Which of 10 selenium vacancies has a defect formation energy of 4.32 eV, within 0.08 eV? The defect formation energy is calculated with r2SCAN+D3(BJ) in VASP 6.6.1, one candidate at a time. Previously calculated maximum shift of a host atom per candidate:

| candidate | crystal structure | defect | max. shift of a host atom (Å) |
|---|---|---|---|
| NbWSe4 | P-6m2 | Se vacancy (next to 3 Nb), cell of 23 atoms | 0.350 |
| WMo3Se8 | P-6m2 | Se vacancy (site 3 of 4), cell of 35 atoms | 0.062 |
| Ga4Se3S | P3m1 | Se vacancy (site 1 of 3), cell of 31 atoms | 0.191 |
| TiMoSeS3 | P3m1 | Se vacancy, cell of 23 atoms | 0.661 |
| HfTiTe2Se2 | P3m1 | Se vacancy (next to 3 Hf), cell of 23 atoms | 0.034 |
| Nb2WMoSe8 | Pmm2 | Se vacancy (next to 2 Mo and 1 Nb), cell of 23 atoms | 0.203 |
| HfSnSe3S | P3m1 | Se vacancy (site 2 of 3), cell of 23 atoms | 0.606 |
| SnSe2 | CdI2 type | Se vacancy, cell of 26 atoms | 0.191 |
| TiSnSeS3 | P3m1 | Se vacancy, cell of 23 atoms | 0.647 |
| NiTeSe | P3m1 | Se vacancy, cell of 26 atoms | 0.237 |

For selenium vacancies, a larger maximum shift of a host atom has mostly gone with a lower defect formation energy in earlier results. This guides the choice here.

1. Run 1: the Se vacancy in TiSnSeS3, with a defect formation energy of 1.51 eV.
2. Too low, so next a crystal with a smaller maximum shift of a host atom: the Se vacancy in HfTiTe2Se2 (maximum shift of a host atom 0.034 Å), which gives 4.30 eV.

Match found: this is the crystal that was looked for. Search closed.